**Adjusting biaxial strain in the (001) plane to reach a target band gap for BaCl2 (Pnma)**

The aim here is to find the biaxial strain in the (001) plane for which BaCl2 (Pnma) has a band gap of 4.55 eV, to within 0.02 eV. Calculations were carried out with GPAW at the LDA level. The structures employed here were taken from earlier relaxations performed with PBEsol. Runs are available at -3.6, -2.4, -1.2 and 0 % and at no other settings.

Starting at 0 %, we obtain 4.75 eV. Since the first run was made at an extreme setting and the value obtained was too high, the remaining settings all lie on one side. Of these, −1.2 % is the next, and it gives 4.66 eV. From the last two runs, a linear estimate puts the target at approximately −2.7 %. At −2.4 %, the closest available setting, the value is 4.55 eV. This lies within the tolerance, and the search ends here.